### The density of Fe2Pd3Pt3 (P4mm) as a function of biaxial strain in the (001) plane

The target is a density of 15.16 g/cm³ for Fe2Pd3Pt3 (P4mm), within 0.01 g/cm³. We calculate with EAM in LAMMPS 22 Jul 2025 to locate the biaxial strain in the (001) plane that gives it. Runs are available at 0, +0.8, +1.6 and +2.4 % and at no other setting.

A first calculation at 0 % gives 15.19 g/cm³. With the value too high, the study turns to the side that the physics favours, because stretching a crystal usually lowers its density. It runs +1.6 % and obtains 15.05 g/cm³. Because 0 % and +1.6 % give values on either side of the target, we calculate at +0.8 %, between them. It gives 15.12 g/cm³. Settings 0 % and +0.8 % are neighbours, and their results enclose the target of 15.16 g/cm³. Neither result lies within the tolerance, so the search stops without a match. The nearest result belongs to 0 % (15.19 g/cm³), and a straight line between the two reaches 15.16 g/cm³ at roughly +0.34 %.